### LuNbSiGeO8 (I-4m2): pressure required for a given lattice parameter a

This search determined the pressure at which the lattice parameter a of LuNbSiGeO8 (I-4m2) equalled 6.661 Å within 0.005 Å, using PET-OMAD-S in UPET. Only the settings 0, 2, 4 and 8 GPa were open to calculation.

At 0 GPa, the starting point, the result was 6.699 Å.

The value so far was too high. Since pressure usually shortens the lattice parameters, the next run used 2 GPa, which gave 6.673 Å.

The result had moved toward the target without reaching it, so 8 GPa, further in the same direction, was tried next and gave 6.605 Å.

The target lay between the results at 2 GPa and 8 GPa, so 4 GPa, between the two, was tried next. It gave 6.650 Å.

2 GPa and 4 GPa were neighbouring settings, and the target of 6.661 Å lay between their results, but neither result was within the tolerance. The closer one came from 4 GPa, with 6.650 Å. A straight line between the two results reached 6.661 Å at about 3.0 GPa.